How the strain along [110] under uniaxial stress must be set to reach the wanted volume per atom in AlNi (CsCl type)

Problem: at which strain along [110] under uniaxial stress does the volume per atom of AlNi (CsCl type) reach 12.18 Å³, to within 0.01 Å³? This is answered by calculations with PBE in GPAW. Calculations can only be run at the following settings: -2, -1, 0, +1 and +2 %.

A first calculation at 0 % yields 12.12 Å³.

At present the value is too low. It is known that stretching a crystal usually gives it more volume, so the search moves to +2 %. This gives 12.24 Å³.

Linearly, the target would lie at about +1.0 %. The closest setting available is +1 %. It gives 12.18 Å³.

The result agrees with the target of 12.18 Å³ within the tolerance, so no further runs are needed.